To find the pressure that brings the effective hole mass of TlPbI2Br (Pmmm) to 0.291 mₑ, within a tolerance of 0.004 mₑ, a sequence of r2SCAN calculations was run with GPAW. Because runs can be performed only at 0, 0.5, 1, 1.5 and 2 GPa, the discussion that follows is confined to these settings.

The search begins at 0 GPa, where the result is 0.369 mₑ. A value that is too high at the very end of the range leaves only the settings on one side to be tried, and the search accordingly moved to 1 GPa, where the result was 0.323 mₑ. The last two results, joined by a straight line, point to a setting of about 1.70 GPa. The nearest one, 1.5 GPa, gives 0.304 mₑ. Linear estimation from the two most recent results places the target near 1.84 GPa. The closest setting on offer is 2 GPa, where the result is 0.289 mₑ. Since this meets the target of 0.291 mₑ within the tolerance, the search ended here, having required four runs in all.